Looking for the biaxial strain in the (0001) plane that gives Mo2Se3S (P3m1) the wanted mean nearest-neighbour distance

Task: tune the biaxial strain in the (0001) plane until Mo2Se3S (P3m1) has a mean nearest-neighbour distance of 2.475 Å, within 0.001 Å. All runs are PBE+D3(BJ) in GPAW. The available settings are limited to -1.5, -0.75, 0, +0.75 and +1.5 %, and the answer must be sought among these.

First run at 0 %: 2.485 Å.

With the value too high and knowing that stretching a crystal usually moves its atoms apart, we step over to -0.75 %. That run gives 2.480 Å.

Drawing a straight line through the last two points puts the target near -1.50 %. So next is -1.5 %: 2.475 Å.

That is within the tolerance, so the search stops here after three runs.